To find out which pressure gives NbNO (I4_1md) an effective electron mass of 0.36 mₑ, within 0.01 mₑ, we carry out a series of RPBE calculations in GPAW. Before these calculations, all structures were relaxed with PBE. Calculations are available only at the following settings: 0, 4, 8 and 16 GPa.

Starting at 16 GPa, the result is 0.31 mₑ. The opening run was placed at the edge of the range of settings. Its result fell short of the target, which leaves only the settings on one side to explore. Moving to 8 GPa gives 0.36 mₑ. Since this agrees with 0.36 mₑ within the tolerance, the search is complete after two runs.